The search covers 13 films with (10-10) faces and looks for an ionisation energy of 4.005 eV ± 0.100 eV. Each candidate gets its own PBEsol calculation in GPAW 26.7.0. The crystal structures come from an earlier relaxation with PBE.

Earlier calculations supply the band gaps listed here for all candidates.

| candidate | crystal structure | film | band gap (eV) |
|---|---|---|---|
| Zn4SeS3(10-10) | – | 13 Å, Se at the surface | 1.7 |
| AlN(10-10) | wurtzite | 10.9 Å | 2.6 |
| GaAlN2(10-10) | R-3m | 4.3 Å | 0.2 |
| CuCl(10-10) | wurtzite | 16.6 Å | 0.6 |
| SiO2(10-10) | P3_121 | 15.9 Å | 2.5 |
| Zn4TeS3(10-10) | – | 13 Å, Te at the surface | 0.7 |
| Ga3InN4(10-10) | – | 11 Å, In at the surface | 0.4 |
| LiCl(10-10) | – | 14 Å, Cl at the surface | 5.7 |
| ScGa3N4(10-10) | – | 11 Å, Sc at the surface | 1.4 |
| LiMgP(10-10) | P-62m | 5.7 Å | 0.3 |
| CdSe(10-10) | wurtzite | 15.2 Å | 0.9 |
| LuF3(10-10) | P-3m1 | 13.4 Å | 6.6 |
| ScGaN2(10-10) | R-3m | 3.6 Å | 0.6 |

The choice follows a trend seen in earlier results for films with (10-10) faces. Those with a larger band gap mostly have a higher ionisation energy.

The candidate Ga3InN4(10-10) goes first and gives 4.893 eV.

The result exceeds the target. We move to a smaller band gap and pick GaAlN2(10-10) (0.2 eV), which gives 3.980 eV.

This crystal meets the target of 4.005 eV. The search ends after two runs.